**Selecting from crystals of space group P-43m that contain oxygen by density**

This search goes through 9 crystals of space group P-43m that contain oxygen to find one with a density of 7.1 g/cm³ within 0.1 g/cm³. The calculations use PBE in the unnamed code, one crystal at a time.

The mean atomic mass of each candidate is already known and is listed in the following table.

```json
[
  {"candidate": "Te4O", "mean atomic mass (u)": 105},
  {"candidate": "MgZn3O4", "mean atomic mass (u)": 36},
  {"candidate": "Hf3TiO8", "mean atomic mass (u)": 59},
  {"candidate": "BiO5", "mean atomic mass (u)": 48},
  {"candidate": "AlBiO4", "mean atomic mass (u)": 50},
  {"candidate": "Zn4SO3", "mean atomic mass (u)": 43},
  {"candidate": "Cd4O3", "mean atomic mass (u)": 71},
  {"candidate": "Hg4S3O", "mean atomic mass (u)": 114},
  {"candidate": "LiMo3O4", "mean atomic mass (u)": 45}
]
```

Earlier results for crystals of space group P-43m that contain oxygen show that those with a higher mean atomic mass mostly have a higher density. This guides the choice of the next candidate.

For LiMo3O4, the first crystal calculated, the result is 6.4 g/cm³. That is below the target, so we choose AlBiO4, whose mean atomic mass of 50 u is higher. It gives 6.1 g/cm³. The result for AlBiO4 moved away from the target, against the rule of thumb. The mean atomic mass is evidently not all that counts, and the search continues. To bring the value up, we go to a higher mean atomic mass. The candidate Cd4O3, at 71 u, gives 6.9 g/cm³. Since the value is too low, the next candidate is Te4O, with a higher mean atomic mass of 105 u. Its result is 7.1 g/cm³. This is the crystal that was looked for, so the search ends here.